### Selection of a crystal with a target formation energy from crystals that contain magnesium

Among 9 crystals that contain magnesium, a crystal is sought whose formation energy equals −2.10 eV/atom to within 0.10 eV/atom. Candidates are calculated one after the other with PBE in VASP.

Earlier calculations provide the mean nearest-neighbour distance for each candidate, as given in the following table.

| candidate | structure | mean nearest-neighbour distance (Å) |
|---|---|---|
| MgZn2S3 | P3m1 | 2.38 |
| CaMg | Imma | 3.49 |
| Mg3Sn2O5 | Immm | 2.10 |
| KMgF3 | cubic perovskite | 2.19 |
| Sr2CaMgC4O12 | Pm | 1.52 |
| Mg2FeH6 | Fm-3m | 1.72 |
| MgMo2P2O10 | P1 | 1.66 |
| MgHfO3 | R-3 | 2.04 |
| Mg5Cd | C2/m | 3.11 |

Among crystals that contain magnesium, a larger mean nearest-neighbour distance has mostly gone with a higher formation energy in earlier results, and the search makes use of this. Starting with Sr2CaMgC4O12, the calculation gives a formation energy of −2.22 eV/atom. Since the value is too low, a candidate with a larger mean nearest-neighbour distance follows, namely MgMo2P2O10 with 1.66 Å. The calculation gives −2.14 eV/atom. The search is complete, since this crystal meets the target, −2.10 eV/atom.